TaNbC2 (R-3m): adjusting the biaxial strain in the (0001) plane to match a given Fermi velocity

Let us find the biaxial strain in the (0001) plane at which TaNbC2 (R-3m) reaches a Fermi velocity of 7.351 ×10⁵ m/s, to within 0.010 ×10⁵ m/s. We try settings one at a time, calculating each with SIESTA at the PBE level. For this exercise, a calculation can be done at 0, +1.2, +2.4 and +3.6 %, but not in between or beyond these values.

We start at +2.4 %. The result is 7.093 ×10⁵ m/s. That is too low. From one run we cannot tell which way to go, so we try +1.2 % next. It gives 7.193 ×10⁵ m/s. Drawing a straight line through the last two points, we expect the target near -0.7 %. We run the closest setting, 0 %, and get 7.354 ×10⁵ m/s. This meets the target of 7.351 ×10⁵ m/s within the tolerance, which took three runs in all.